## Crystals of space group P-1: search for a prescribed lattice parameter b

Among 13 crystals of space group P-1, which one has a lattice parameter b of 5.4068 Å, to within 0.1000 Å? Candidates are calculated one after the other with PBEsol in CP2K. The table below gives the known mean atomic mass of every candidate.

| candidate | mean atomic mass (u) |
|---|---|
| Zn2PHS5 | 35.89 |
| Sr4Hf3NbO12 | 58.54 |
| Sr4HfNb3O12 | 49.98 |
| SiGe2SnO8 | 35.00 |
| Zn2PHSe5 | 61.96 |
| Ca4Zr3HfTe12 | 107.18 |
| BiSbP2O10 | 39.48 |
| Zn2PHO5 | 26.97 |
| Ca4ZrHf3Te12 | 115.91 |
| BiSbAs2O10 | 45.76 |
| TaVO5 | 44.56 |
| TiSi2GeO8 | 25.39 |
| LaMnFeIr2As12 | 90.19 |

Among crystals of space group P-1, a higher mean atomic mass has mostly been found together with a larger lattice parameter b in earlier results, and the search is directed accordingly.

For Sr4Hf3NbO12, the first crystal considered, the calculation gives 5.7456 Å.

The value lies above the target. The search therefore moves to Sr4HfNb3O12, whose mean atomic mass of 49.98 u is lower, and obtains 5.7012 Å.

The target has been exceeded, which calls for a lower mean atomic mass. The next candidate is TaVO5, with 44.56 u, and the result is 5.3776 Å.

This is the crystal that was sought, and the search concludes here.